Search over share of Ti replaced by Ta for Ti4Si3Ge (P2/m). Goal: lattice parameter b 3.6112 Å ± 0.0020 Å. Each run uses PBEsol in VASP. The available settings are limited to 0, 6.25, 12.5 and 25 %.

First run, at 0 %: 3.6142 Å. Run one sat at the edge of the available settings and came out too high. With one side left to search, 6.25 % is next. Result: 3.6101 Å.

The result lies within tolerance. Total: two runs. Interpolation between runs puts exactly 3.6112 Å at about 4.57 %.